### Candidates for a given band gap among crystals that contain bromine

The question addressed is which of 11 crystals that contain bromine has a band gap of 5.151 eV, within 0.200 eV. The band gap is calculated one candidate at a time with PBE0 in VASP 6.6.1. Before the values were calculated, the structures were relaxed with PBEsol.

The table below lists the known mean atomic mass of each candidate.

| candidate | structure | mean atomic mass (u) |
|---|---|---|
| Cs2PtBr6 | Fm-3m | 104 |
| Cs2SnI3Br3 | Fmm2 | 112 |
| Rb2SnI3Br3 | Fmm2 | 101 |
| MgPb2Br6 | P-31m | 102 |
| Li5BrCl4 | R-3m | 26 |
| BaBrF | P4/nmm | 79 |
| Rb2Ca2BrCl5 | Cmmm | 51 |
| CsBr | rock salt | 106 |
| NdBrO | Cmme | 80 |
| Cu4I3Br | P-43m | 89 |
| Sr4GeBr4 | P-43m | 83 |

For crystals that contain bromine, it is known from earlier results that a higher mean atomic mass mostly goes with a smaller band gap. Candidates are chosen with this in mind. A first calculation was made for Cs2PtBr6, giving 3.102 eV. To bring the result up, a candidate with a lower mean atomic mass is needed. The next calculation is for NdBrO, with a mean atomic mass of 80 u, and gives 5.263 eV. With this result, the crystal sought is identified, and the search is stopped.